Using HSE06 in the unnamed plane-wave code, candidates from 14 crystals of space group I4mm that contain germanium are calculated in turn to find a density of states near the Fermi level of 0.54 states/eV per atom, within 0.02 states/eV per atom.

Each candidate and its volume per atom, computed earlier:

| candidate | volume per atom (Å³) |
|---|---|
| BaAl2AuGe | 22.33 |
| SrAgGe3 | 22.06 |
| SrRhGe3 | 20.01 |
| SrIrGe3 | 20.17 |
| HfTi3Ge2 | 16.90 |
| SrPdGe3 | 20.63 |
| Ti3NbGe2 | 16.10 |
| BaAuSi2Ge | 21.28 |
| ZrTi3Ge2 | 17.05 |
| SrCuGe3 | 20.17 |
| SrAuGe3 | 21.68 |
| SrNiGe3 | 18.90 |
| Ti3TaGe2 | 16.04 |
| BaIn2AuGe | 25.97 |

In crystals of space group I4mm that contain germanium, volume per atom is a useful guide, since earlier results mostly pair a larger volume per atom with a lower density of states near the Fermi level. Starting with SrCuGe3: 0.19 states/eV per atom. To raise the result, the next crystal has a smaller volume per atom: Ti3TaGe2, at 16.04 Å³. Its calculation gives 0.55 states/eV per atom. That matches the target of 0.54 states/eV per atom within the tolerance. Search done after two runs.